## Finding the biaxial strain in the (001) plane at which TiV4Si3 (I4/mcm) has the required in-plane stress

SevenNet-0 calculations in SevenNet are used to find at which biaxial strain in the (001) plane the in-plane stress of TiV4Si3 (I4/mcm) equals 4.1 GPa, within 1.0 GPa. The accessible settings are limited to -3, -1.5, +1.5 and +3 %, and no intermediate values can be run.

Starting at −3 %, the result is −13.8 GPa. At this stage the value is too low. Given that more stretching needs more tensile stress, −1.5 % is the setting to try next, and it gives −6.0 GPa. Using a straight line through the last two runs, the estimate is about +0.4 %. The nearest setting, +1.5 %, yields 4.6 GPa. Here the result falls within the tolerance, which concludes the search.

All runs described above are listed below in the order in which they were made.

```
strain (%)	in-plane stress (GPa)
-3	-13.8
-1.5	-6.0
1.5	4.6
```